The biaxial strain in the (001) plane at which the minimum direct gap of Li2SiO3 (Cmc2_1) reaches 5.544 eV, within 0.007 eV, is sought by calculations with rev-vdW-DF2 in CP2K. Calculations are available for -3.6, -2.4, -1.2 and 0 % only.

Starting at 0 %, a value of 5.445 eV is obtained. Since the value at the extreme setting was already too low, the search is limited to the settings on one side. -1.2 % is tried next and gives 5.494 eV. A linear estimate from the last two runs places the target at about -2.4 %, so the nearest available setting, -2.4 %, is used. It gives 5.539 eV. With this, the tolerance is satisfied. In total, three runs were made.